### Target Debye temperature of Ga4SbAs2P (P-42m): search over share of Ga replaced by Al

At which share of Ga replaced by Al does the Debye temperature of Ga4SbAs2P (P-42m) reach 327.63 K, within 3.00 K? Calculations with PBE in VASP answer this. The available settings are limited to 0, 25, 50, 75 and 100 %.

The search starts at 50 %, with a result of 342.50 K. This is too high, and one run does not show which way to go. A second run at 75 % gives 357.70 K. Taking the last two runs as a straight line, the target falls at about 26 %. The closest setting available, 25 %, yields 329.70 K. This is within the tolerance. The search is complete after three runs.

The table below gives every run in order of execution.

\begin{tabular}{lr}
\hline
share replaced (\%) & elastic Debye temperature (K) \\
\hline
50 & 342.50 \\
75 & 357.70 \\
25 & 329.70 \\
\hline
\end{tabular}